At which thickness of a film with (11-20) faces does the mean nearest-neighbour distance of PtRh (R-3m) hit 2.599 Å, within 0.002 Å? We find out by running PET-OMAD-S calculations in UPET. For this study, runs are limited to 5.5, 6.8, 8.2 and 9.5 Å, with nothing in between.

First up is 5.5 Å, giving 2.595 Å.

Run one was already at the end of the range, and the value was too low. That leaves one direction to go, so the next run used 6.8 Å. Result: 2.600 Å.

The search ends here, since this is within the tolerance. Total: two runs.